Calculations with PBEsol in VASP tell us at which strain along [0001] under uniaxial stress the volume per atom of Al2InBP4 (P3m1) equals 19.44 Å³ within 0.01 Å³. Only the settings -0.75, 0, +0.75 and +1.5 % are available for a run, and the search stays within them.

The first run, at 0 %, gives 19.36 Å³. The current result is too low. Since stretching a crystal usually gives it more volume, the next run moves to +1.5 %, which gives 19.51 Å³.

A linear estimate from the last two runs puts the target near +0.80 %. We run the nearest available setting, +0.75 %, and obtain 19.43 Å³. This meets the target of 19.44 Å³ within the tolerance, after three runs in total.